We search 15 films that contain titanium for a density of states near the Fermi level of 0.903 states/eV per atom, allowing a tolerance of 0.030 states/eV per atom. Each candidate is treated individually with VASP 6.6.1 at the PBE level. The mean nearest-neighbour distance of each candidate, known from earlier calculations, is listed below.

| candidate | crystal structure | film | mean nearest-neighbour distance (Å) |
|---|---|---|---|
| HfTiVN3(010) | Imm2 | 6.5 Å | 2.073 |
| TiWSi4(110) | F222 | 8.2 Å | 2.489 |
| Ti2Ni2SiGe(100) | Pmn2_1 | 7.4 Å | 2.385 |
| HfTiMo2Si4(100) | – | 8 Å, Hf at the surface | 2.462 |
| TiMo3CN(100) | Imm2 | 4.3 Å | 2.102 |
| Ti5Cu3Ag2(100) | – | 8 Å, Ag at the surface | 2.650 |
| HfTiSi4(001) | P2/c | 6.1 Å | 2.510 |
| HfTiCN(110) | P4/mmm | 4.4 Å | 2.136 |
| Ti3Te4(001) | C2/m | 18.6 Å | 2.705 |
| TiNbSi4(110) | F222 | 4.2 Å | 2.502 |
| GdTiN2(001) | – | 10 Å, Ti at the surface | 2.062 |
| TiGaSb(100) | Fdd2 | 5.3 Å | 2.634 |
| TiAl(110) | P4/mmm | 10.0 Å | 2.790 |
| Ti3CuSi2(100) | – | 10 Å, Cu at the surface | 2.444 |
| Ti3Ta2Mo5(010) | – | 12 Å, Ta at the surface | 2.680 |

Earlier results for films that contain titanium show that those with a larger mean nearest-neighbour distance mostly also have a higher density of states near the Fermi level. This tendency guides the choice of candidates. Calculation of the density of states near the Fermi level of HfTiVN3(010), the first candidate, gives 0.537 states/eV per atom. The result being too low, the search proceeds to HfTiMo2Si4(100), whose mean nearest-neighbour distance of 2.462 Å is larger. It returns 0.611 states/eV per atom. The value lies below the target. The next candidate, TiAl(110), has a larger mean nearest-neighbour distance of 2.790 Å and gives 0.902 states/eV per atom. With this result, the desired crystal has been found after three runs in total.